At which pressure does the volume per atom of GaSb (P4/mmm) come to 22.454 Å³, within a tolerance of 0.100 Å³? To answer this, a series of PBEsol calculations was run in VASP. Calculations are available only at 0, 1.5, 3 and 6 GPa, so the answer can be given only in terms of these settings.

A first calculation at 0 GPa gives a value of 23.055 Å³. It is established that pressure lowers the volume per atom. As the value found up to this point is too high, the search continued at 3 GPa, where the calculation gave 21.957 Å³. From a straight line through the last two results, the target should be reached at about 1.6 GPa, and the run at the nearest available setting, 1.5 GPa, yields 22.488 Å³. This falls within the tolerance around the target of 22.454 Å³, so the search closes after three runs.